There are 15 films with (100) faces to choose from. We want an ionisation energy of 5.43 eV, with a tolerance of 0.20 eV. SIESTA computes one candidate at a time with PBEsol. Before these calculations, the structures had been relaxed with r2SCAN.

From earlier calculations we have the following band gaps.

| candidate | crystal structure | film | band gap (eV) |
|---|---|---|---|
| Si2Ge3Sn(100) | Pmn2_1 | 4.0 Å, H-capped | 2.1 |
| NbCrO4(100) | I-4m2 | 7.7 Å | 0.4 |
| Cu2GeSe3(100) | Imm2 | 4.0 Å | 0.8 |
| Mg5ZnO6(100) | C2/m | 12.7 Å | 3.5 |
| CdBiS2Br(100) | C2/m | 13.3 Å | 0.8 |
| Cu2SiTe3(100) | Imm2 | 4.2 Å | 0.9 |
| Sc2O3(100) | C2/m | 22.5 Å | 3.7 |
| ZrSiGe2O8(100) | Cmmm | 9.3 Å | 1.0 |
| Lu4S5O(100) | C2 | 19.6 Å | 2.3 |
| La2BiN(100) | P4/nmm | 9.5 Å | 0.5 |
| AlGa2N3(100) | Cmc2_1 | 9.5 Å | 2.3 |
| Al2Ga3Sb5(100) | Imm2 | 4.3 Å | 1.2 |
| Al5As3P2(100) | I-4m2 | 7.9 Å | 1.1 |
| SiC(100) | Pmma | 9.0 Å | 0.2 |
| LaBC(100) | I4mm | 9.9 Å | 0.4 |

Earlier results for films with (100) faces show a pattern. Those with a larger band gap mostly have a higher ionisation energy. This guides the choice. The search begins with Si2Ge3Sn(100). It gives 4.90 eV. The result lies below the target. So we move to a larger band gap. Lu4S5O(100), with 2.3 eV, gives 5.37 eV. This crystal is the one we were looking for. The search ends.